Among 11 single layers, we search for one with an ionisation energy of 5.62 eV within 0.06 eV, calculating each candidate separately with PBE0@PBE in GPAW 26.7.0. All geometries come from an earlier relaxation with PBE.

Here are the candidates together with their band gap, taken from earlier calculations.

| candidate | band gap (eV) |
|---|---|
| BiSb5Te9 | 1.58 |
| Bi3SbTe6 | 1.84 |
| SnS2 | 3.08 |
| BN | 6.34 |
| Bi2Sb4Te3Se6 | 1.70 |
| GaBi2SbTe6 | 1.19 |
| SbI3 | 3.51 |
| HfPt2S6 | 3.09 |
| Bi2As4Te3Se6 | 1.73 |
| BiSbI6 | 3.62 |
| Bi4Te3Se3 | 1.94 |

Here we rely on earlier results for single layers, in which a larger band gap mostly goes together with a higher ionisation energy.

For Bi4Te3Se3, the first candidate, the result is 6.30 eV. To bring the result down, the search picks a crystal with a smaller band gap: GaBi2SbTe6 (1.19 eV). It gives 5.64 eV. Since this crystal meets the target, the search is complete after two runs.